Which of 13 crystals of four elements has an effective electron mass of 1.05 mₑ, within 0.10 mₑ? We calculate the effective electron mass for one candidate at a time, using PBE in Quantum ESPRESSO 7.5.

The band gap of each candidate has been calculated before. These results are collected below.

```
candidate   structure  band gap (eV)
ScGaInN3         I4mm          0.744
YSc2AlN4         P4mm          0.441
LiScBi2O7          C2          0.803
Ti2NiPtSn2        R3m          0.610
Li2HfWO6           C2          3.479
NaLiN2O6          R-3          2.971
CaLi4B2O6        Pnnm          4.835
YSc6InN8         C2/m          0.445
CsRb2Sn3I9      P-3m1          0.443
Li4SiCO6           C2          3.734
KNaP2O6            R3          4.469
Be2InN2Cl       P-6m2          0.809
ScVSi2O8        I-4m2          1.026
```

In earlier results for crystals of four elements, crystals with a larger band gap mostly show a larger effective electron mass. The choice of candidate follows this trend.

The first candidate is Li2HfWO6, which gives 3.07 mₑ. We are above the target, so the next crystal should have a smaller band gap. YSc2AlN4 fits, with 0.441 eV, and gives 0.24 mₑ. From the last two points, a straight line gives a band gap of about 1.311 eV for the target. We pick ScVSi2O8, whose band gap of 1.026 eV is nearest, and obtain 2.52 mₑ. A linear estimate from the last two results points to a band gap of about 0.649 eV. Among the remaining crystals, Ti2NiPtSn2 is closest at 0.610 eV, and it yields 1.41 mₑ. The last two results define a straight line. It reaches the target at a band gap of roughly 0.475 eV, so we take YSc6InN8, with 0.445 eV. The result is 0.28 mₑ. The search ends here without a match. Judging by the results so far and the rule that guided the search, the wanted crystal should have a band gap between 0.445 eV and 0.610 eV. None of the untried candidates falls in that range. The closest result came from Ti2NiPtSn2, at 1.41 mₑ.